This section looks at the maximum zone-centre phonon frequency without LO shift of Si3Ge5 (Pmm2). We look for the biaxial strain in the (100) plane where it equals 448.11 cm⁻¹, within 2.00 cm⁻¹. All runs use r2SCAN in VASP 6.6.1. Only the following settings are possible for the runs: -1.5, -0.75, 0, +0.75 and +1.5 %.

The first run is at 0 %. It gives 468.83 cm⁻¹. This is above the target. We cannot yet tell which way to move. A second run at +1.5 % gives 448.01 cm⁻¹.

This is within the tolerance, and the search is finished. By interpolation between the runs, the exact target of 448.11 cm⁻¹ lies at about +1.493 %.